Finding a crystal with a given maximum zone-centre phonon frequency without LO shift among crystals that contain cobalt

We are looking for a crystal among 8 crystals that contain cobalt whose maximum zone-centre phonon frequency without LO shift is 487 cm⁻¹ to within 10 cm⁻¹. The maximum zone-centre phonon frequency without LO shift is calculated for one candidate after another, using vdW-DF-cx in SIESTA 5.4.2. We do not need to calculate the mean atomic mass, because it is already known for all candidates, and the table lists it.

| candidate | structure | mean atomic mass (u) |
|---|---|---|
| Co2Ag | CdI2 type | 75.25 |
| CoO2 | CdI2 type | 30.31 |
| ZnCoO2 | P-6m2 | 39.08 |
| LiCoO2 | R-3m | 24.47 |
| CoCl2 | CdI2 type | 43.28 |
| CoAuSn8 | C222 | 120.56 |
| CaCoO2 | P4/mmm | 32.75 |
| MgCoO2 | P3m1 | 28.81 |

Our choice was guided by earlier results for crystals that contain cobalt, which show that those with a higher mean atomic mass mostly have a lower maximum zone-centre phonon frequency without LO shift.

We start with Co2Ag. Its maximum zone-centre phonon frequency without LO shift is 290 cm⁻¹. We need to bring the value up, so the next crystal should have a lower mean atomic mass. We pick ZnCoO2 (39.08 u) and get 482 cm⁻¹. That matches the target of 487 cm⁻¹, and so this crystal is the one sought. The search took two runs in total.